### Finding a crystal with a chosen mean nearest-neighbour distance among crystals of space group R-3m that contain sulfur

The task is to find, among 13 crystals of space group R-3m that contain sulfur, one whose mean nearest-neighbour distance is 2.5783 Å to within 0.0300 Å. Each candidate is calculated in turn with PET-OMAD-S in UPET.

We already know the mean atomic mass of all candidates:

```
candidate,mean atomic mass (u)
VGaS2,46.2
CsLaS2,84.0
Pb8TeSeS6,128.5
KPt2S3,87.6
BaPb3Se2S2,122.6
Tl2Ni3S2,92.7
CuSbS2,62.4
CaPb3Se2S2,110.5
NaScS2,33.0
SrPb3Se2S2,116.4
In2TeS,97.3
Pb2TeS,143.5
Cd2TeS,96.1
```

We can be guided by a trend seen before in crystals of space group R-3m that contain sulfur: those with a higher mean atomic mass mostly have a larger mean nearest-neighbour distance.

A calculation for Cd2TeS comes first and yields 2.8041 Å. The result is above the target. The next candidate should have a lower mean atomic mass, so we take CuSbS2 (62.4 u) and obtain 2.5677 Å. The result fits the target of 2.5783 Å, so this is the crystal we wanted. In all, the search took two runs.